This search runs through 12 crystals that contain magnesium one by one. It stops at a volume per atom of 28.4 Å³, within 0.7 Å³. All calculations use AM05 in VASP 6.6.1.

Below, each candidate appears with its known mean atomic mass.

```
candidate  structure  mean atomic mass (u)
Mg3CdO4        Pm-3m                    31
Na2Mg2CS        P4mm                    23
MgTiO3          P4mm                    24
Mg3Cu3As4      P-43m                    56
Mg2TeS            Cm                    52
Ca3MgF8        Pm-3m                    25
MgO        rock salt                    20
BaMgIn3        I-4m2                   101
Mg6TeSeS4       P3m1                    40
BaMgGa3        I-4m2                    74
BaMgSi        P4/nmm                    63
MgZnSe2         R-3m                    62
```

Earlier results for crystals that contain magnesium show a trend. Those with a higher mean atomic mass mostly have a larger volume per atom. This guides the choice.

Candidate one is BaMgGa3. Result: 23.1 Å³.

The value lies below the target. A candidate with a higher mean atomic mass is needed. BaMgIn3, at 101 u, gives 28.7 Å³.

This is the crystal sought. The search ends.